**Tuning the lattice parameter c of TlAuPd2 (P4_2/mmc) through the pressure**

In this example we search for a value of the pressure. At that value, the lattice parameter c of TlAuPd2 (P4_2/mmc) should be 6.19 Å, give or take 0.01 Å. We use MACE-MPA-0 in MACE for every run. Keep in mind that only a few settings are available. They are 0, 2, 4 and 6 GPa.

Our starting point is 0 GPa. There the calculation gives 6.25 Å. The current value is too high. Here the physics helps, since pressure usually shortens the lattice parameters. The next setting is therefore 4 GPa. It gives 6.19 Å. We have hit the target within the tolerance. The search is over.